## ScAlGa2O6 (R3): finding the strain along [0001] under uniaxial stress that gives the wanted uniaxial stress

To find the strain along [0001] under uniaxial stress at which the uniaxial stress of ScAlGa2O6 (R3) comes to 5.798 GPa, give or take 0.600 GPa, I did a series of PET-OMAD-S runs in UPET. The only settings available for runs are -2.4, -1.2, +1.2 and +2.4 %.

I started at +1.2 %, which gives 3.260 GPa. The result so far is too low. Since more stretching needs more tensile stress, I moved to +2.4 %, which gives 6.160 GPa. The target of 5.798 GPa is met within the tolerance, and the search stops. Interpolated between runs, 5.798 GPa falls at roughly +2.25 %.